**Tuning the mean nearest-neighbour distance of CdSe (zinc blende) by varying the pressure**

The question was at which pressure CdSe (zinc blende) would have a mean nearest-neighbour distance of 2.6318 Å, to within 0.0040 Å. Calculations with PBE in ABINIT were used to answer it. For this question, the available settings were 0, 1.5, 3 and 4.5 GPa, and each run used one of these values.

At 0 GPa, the first calculation gave 2.6834 Å.

At this point the value was too high. From physics, pressure usually brings the atoms closer together. Following this, 1.5 GPa was run next and gave 2.6559 Å.

A straight line through the last two runs reached the target at about 2.8 GPa. The nearest available setting was 3 GPa, which gave 2.6319 Å.

This met the target of 2.6318 Å within the tolerance, so the search was complete.